I searched for the strain along [11-20] under uniaxial stress at which the volume per atom of Zn2SeS (P3m1) comes to 22.179 Å³, with a tolerance of 0.020 Å³, running PBE in GPAW. I can only run the calculations at 0, +1.5, +3 and +4.5 %, so the answer has to come from one of those settings.

I started at 0 % and got 21.787 Å³. So far the value is too low. We know that stretching a crystal usually gives it more volume, so the next setting I tried was +1.5 %. It gave 21.926 Å³.

Fitting a straight line to the last two points puts the target near +4.2 %, so I ran the closest available setting, +4.5 %, and got 22.179 Å³. That is within the tolerance, so I stopped there.